# Candidates among sheets that contain cadmium for a required ionisation energy

For 12 sheets that contain cadmium, the ionisation energy is computed one by one with PBE+D3(BJ) using Quantum ESPRESSO 7.5, until a value of 6.213 eV within 0.070 eV is found.

The mean nearest-neighbour distance of each candidate is known from earlier calculations and is listed in the following table.

\begin{tabular}{lrr}
\hline
candidate & form & mean nearest-neighbour distance (Å) \\
\hline
ZnCdCl4 & 3 layers & 2.51 \\
CaCdCl4 & single layer & 2.68 \\
CdBr2 & 3 layers & 2.80 \\
Cd2AsI & single layer & 2.69 \\
CdI2 & parallel, I over a deeper I & 3.00 \\
ZnCdBr4 & single layer & 2.67 \\
CdF2 & parallel, F over a deeper F & 2.28 \\
ZnCdBr2Cl2 & 2 layers & 2.57 \\
CdHgBr4 & 2 layers & 2.81 \\
CdHgCl4 & 2 layers & 2.66 \\
CdCl2 & 3 layers & 2.66 \\
ZnCd3Cl8 & single layer & 2.58 \\
\hline
\end{tabular}

The choice is guided by earlier results for sheets that contain cadmium, in which the ionisation energy is mostly lower where the mean nearest-neighbour distance is larger. The first candidate is ZnCdCl4, and its ionisation energy comes out as 7.823 eV. Too high a value calls for a larger mean nearest-neighbour distance, and CdHgBr4, with 2.81 Å, is calculated next, yielding 6.937 eV. The value exceeds the target. Next, CdI2 is chosen for its larger mean nearest-neighbour distance (3.00 Å), and 6.254 eV is obtained. The target, 6.213 eV, is met by this crystal, which is therefore the one sought.